Searching among crystals that contain scandium for a target band gap

The search covers 14 crystals that contain scandium, looking for a band gap of 4.5 eV within 0.2 eV. I calculated the band gap for one candidate at a time, with AM05 in Quantum ESPRESSO.

The table below lists the formation energy for each candidate, as known from earlier calculations.

| candidate | formation energy (eV/atom) |
|---|---|
| Y2ScAlO6 (P-6m2) | -3.3546 |
| LiScRhSb (F-43m) | -0.8639 |
| Sc2HfGeO7 (Cm) | -2.9642 |
| LaScO3 (P3m1) | -3.3042 |
| ScAlO3 (R3c) | -3.1968 |
| Sc2AlInN4 (Pmmm) | -1.1240 |
| La2YScO6 (P3m1) | -3.3250 |
| ScNbO4 (P-4m2) | -2.9327 |
| ScIn3N4 (P-43m) | -0.3367 |
| YScO3 (R32) | -3.4819 |
| LaSc2 (cubic Laves) | 0.2896 |
| ScNbC2 (R-3m) | -0.6657 |
| ScAl3N4 (P-43m) | -1.3264 |
| Sc3GeSn (Pm-3m) | -0.4194 |

A helpful pattern from earlier work on crystals that contain scandium is that those with a higher formation energy mostly have a smaller band gap. We can use that to decide which candidate to try.

1. Starting with ScIn3N4, the calculated band gap is 1.2 eV.
2. This is less than the target, which points toward a lower formation energy. Sc2HfGeO7, with -2.9642 eV/atom, gives 4.4 eV.

This crystal is the answer, since its result is within the tolerance of the target.